At what biaxial strain in the (001) plane does the mean nearest-neighbour distance of Ti2SiGeO8 (Immm) come to 1.856 Å, give or take 0.001 Å? This search answers the question with r2SCAN calculations run in the unnamed code. Runs are available at 0, +0.5, +1 and +1.5 % and at no other settings.

At 0 %, the starting point, the calculation yields 1.842 Å. The value obtained so far is too low. Since stretching a crystal usually moves its atoms apart, the next run uses +1 %, which gives 1.856 Å. This is within the tolerance, so the search is complete.